We look for the pressure that gives Cs2MnAuCl6 (P-3m1) a density of 4.471 g/cm³, within 0.070 g/cm³, using PET-OMat-S calculations in UPET 0.3.1. The settings that can be run are 0, 2, 4, 6 and 8 GPa, and nothing in between.

At 6 GPa, the first run gives 5.072 g/cm³. So far the result is too high, and it is known that pressure raises the density. The search therefore continues with 4 GPa and obtains 4.817 g/cm³. From a linear estimate based on the last two runs, the target lies near 1.3 GPa. The closest setting we can use is 2 GPa, giving 4.490 g/cm³. This result lies within the tolerance, and the search ends here.